### Selection of a crystal from crystals with the fluorite structure by its elastic constant C44

This search covers 13 crystals with the fluorite structure. It looks for an elastic constant C44 of 6 GPa, within 1 GPa. Each run is a PBEsol calculation in VASP 6.6.1 for a single candidate.

Known values of the mean nearest-neighbour distance from earlier calculations are listed for all candidates.

```
candidate,mean nearest-neighbour distance (Å)
CuSn2,2.7685
BaCl2,3.1463
CdF2,2.3366
CaCl2,2.8712
PbF2,2.5517
SrH2,2.5108
PtPb2,2.9046
SiPb2,3.0255
IrSn2,2.7491
BaH2,2.7163
NiSi2,2.3341
BiO2,2.3589
CaF2,2.3498
```

Among crystals with the fluorite structure, a larger mean nearest-neighbour distance mostly goes with a lower elastic constant C44. Earlier results show this. The search uses it as a guide.

Run 1: SrH2. Result: 26 GPa. Since the value is too high, CuSn2 follows. Its mean nearest-neighbour distance of 2.7685 Å is larger. The calculation gives 6 GPa. This is the crystal looked for. The search concludes.